Using HSEsol in VASP, I calculated the ionisation energy for one candidate at a time, to find which of 11 films that contain zinc reaches 4.9 eV within 0.1 eV. For the structures themselves, I relied on an earlier relaxation with r2SCAN.

The following table gives the band gap of the candidates, taken from earlier calculations.

```
candidate        crystal structure    film  band gap (eV)
MgZnSe2(10-10)                R-3m   5.5 Å            1.9
ZnHg2Te3(010)                 Imm2  20.6 Å            0.9
ZnHgTeSe(11-20)                R3m   6.5 Å            1.7
ZnSnSb2(110)                 I-42d   6.7 Å            0.3
LaZnSbO(100)                P4/nmm   4.2 Å            1.2
MgZn4S5(11-20)                 R3m   3.9 Å            4.2
MgZnO2(001)               I4_1/amd   8.5 Å            2.9
ZnSiN2(11-20)                 P3m1   6.1 Å            2.6
Zn5TeSeS3(010)                Imm2   3.9 Å            2.8
MgZn3CdSe5(100)               Imm2   6.1 Å            2.6
MgZn2CdO4(010)                Amm2   8.0 Å            0.6
```

For films that contain zinc, earlier results indicate that the ionisation energy is mostly higher where the band gap is larger. The choice of candidates followed this.

For ZnHg2Te3(010), the first candidate, the result was 5.4 eV.

To bring the value down, the next crystal needed a smaller band gap. I took ZnSnSb2(110), with 0.3 eV, and the result was 5.0 eV.

That result identifies the crystal I was looking for, and no further candidates were examined.